Among 12 films that contain boron, the aim was to find one with an electron affinity of 1.167 eV, within 0.100 eV. Each candidate was calculated separately with PBE in GPAW 26.7.0. For each candidate, the band gap was known from earlier calculations. The values were as follows.

```
candidate,crystal structure,film,band gap (eV)
InBPN(11-20),R3m,10.2 Å,0.264
Sr2MgB2O6(100),C2/m,8.0 Å,3.217
GaBSb2(11-20),R3m,4.1 Å,0.907
Cs3Na6B3S2O7(100),–,"9 Å, S at the surface",1.656
AlB2N3(100),Imm2,8.2 Å,2.430
B6As2PN3(10-10),P31m,8.9 Å,0.352
AlInBAs3(11-20),P3m1,5.9 Å,0.263
Al3B2P5(100),Imm2,3.6 Å,1.438
AlBSbAs(11-20),R3m,5.8 Å,0.000
Al2B3As5(100),C2,8.2 Å,0.759
BN(110),zinc blende,9.0 Å,2.307
In2BAs3(11-20),P3m1,6.1 Å,0.298
```

For films that contain boron, earlier results had shown that a larger band gap mostly went with a smaller electron affinity. The next candidate was chosen with this in mind.

The first calculation was for B6As2PN3(10-10), and the result was 4.141 eV. This was too high, so a crystal with a larger band gap was chosen next: Sr2MgB2O6(100), whose band gap was 3.217 eV. It gave 1.171 eV. Since this was close enough to 1.167 eV, this crystal was the one looked for and the search ended after two runs.